The search covers 12 crystals that contain antimony for a Young's modulus of 67.0 GPa, within 2.0 GPa. Each candidate is run separately with PET-MAD-S 1.6 in UPET.

Earlier calculations give the mean nearest-neighbour distance of each candidate:

```json
[
  {"candidate": "CdSnSb2", "structure": "I-42d", "mean nearest-neighbour distance (Å)": 2.8269},
  {"candidate": "AlGa2Sb3", "structure": "I-4m2", "mean nearest-neighbour distance (Å)": 2.6632},
  {"candidate": "Cs2Mg2SbP", "structure": "P4mm", "mean nearest-neighbour distance (Å)": 3.0742},
  {"candidate": "Cd2Sn2Sb3P", "structure": "C2", "mean nearest-neighbour distance (Å)": 2.6655},
  {"candidate": "Ga3InSb4", "structure": "P3m1", "mean nearest-neighbour distance (Å)": 2.6785},
  {"candidate": "NaSnSb", "structure": "P6_3mc", "mean nearest-neighbour distance (Å)": 3.0221},
  {"candidate": "Mg4GaSb", "structure": "R-3m", "mean nearest-neighbour distance (Å)": 2.7473},
  {"candidate": "RuSb2", "structure": "Pnnm", "mean nearest-neighbour distance (Å)": 2.6524},
  {"candidate": "GaInSb2", "structure": "P3m1", "mean nearest-neighbour distance (Å)": 2.7060},
  {"candidate": "Bi2Sb2Te5Se", "structure": "Pm", "mean nearest-neighbour distance (Å)": 3.0050},
  {"candidate": "Ga3In3Sb2As4", "structure": "Cm", "mean nearest-neighbour distance (Å)": 2.5468},
  {"candidate": "AlGaSbAs", "structure": "I2_12_12_1", "mean nearest-neighbour distance (Å)": 2.5213}
]
```

Earlier results for crystals that contain antimony show that a larger mean nearest-neighbour distance mostly goes with a lower Young's modulus, which guides the choice. AlGa2Sb3 comes first. Its Young's modulus is 69.6 GPa. To come down, the next choice is Ga3InSb4, whose mean nearest-neighbour distance of 2.6785 Å is larger. It gives 67.8 GPa. This crystal is the one the search was looking for.